Which of 11 crystals that contain silver has a basal-plane product of resistivity and mean free path of 8.68 ×10⁻¹⁶ Ω m², to within 0.40 ×10⁻¹⁶ Ω m²? I answer it with PBE in GPAW, one candidate after another. Here is the volume per atom for each candidate, as known from earlier calculations.

```json
[
  {"candidate": "AgIr (P4/mmm)", "volume per atom (Å³)": 16.02},
  {"candidate": "TiTaAg2 (P4/mmm)", "volume per atom (Å³)": 17.40},
  {"candidate": "LiAg (I4_1/amd)", "volume per atom (Å³)": 16.49},
  {"candidate": "Al2NiAg (P-6m2)", "volume per atom (Å³)": 14.77},
  {"candidate": "Ti2AlAg (P4/mmm)", "volume per atom (Å³)": 16.63},
  {"candidate": "YAg2 (I4/mmm)", "volume per atom (Å³)": 21.65},
  {"candidate": "TiAl2Ag (P-6m2)", "volume per atom (Å³)": 16.63},
  {"candidate": "KAg (P4/mmm)", "volume per atom (Å³)": 34.68},
  {"candidate": "AgAu (P4/mmm)", "volume per atom (Å³)": 17.95},
  {"candidate": "AgPt (P4/mmm)", "volume per atom (Å³)": 16.53},
  {"candidate": "AgRh (P4/mmm)", "volume per atom (Å³)": 15.97}
]
```

Among crystals that contain silver, a larger volume per atom mostly goes with a larger basal-plane product of resistivity and mean free path, according to earlier results. That guides which candidate I try.

1. The first candidate is AgIr, with a basal-plane product of resistivity and mean free path of 4.04 ×10⁻¹⁶ Ω m².
2. The result falls short, so a crystal with a larger volume per atom comes next. For AgAu (17.95 Å³) I get 8.82 ×10⁻¹⁶ Ω m².

That is within the tolerance, so this is the crystal the search was for.